The question for this entry: at which pressure does the lattice parameter a of Si7Ge8Sn (P-4m2) reach 3.8800 Å, within 0.0040 Å? We answer it with PBEsol calculations in VASP. Calculations can be done at 0, 2, 4 and 6 GPa, and at no other setting.

We start at 4 GPa and get 3.9051 Å. The value so far is too high. Since pressure usually shortens the lattice parameters, the next setting to try is 6 GPa, which gives 3.8792 Å. That meets the target of 3.8800 Å within the tolerance, so no further runs are needed. For exactly 3.8800 Å, interpolation between the runs gives about 5.94 GPa.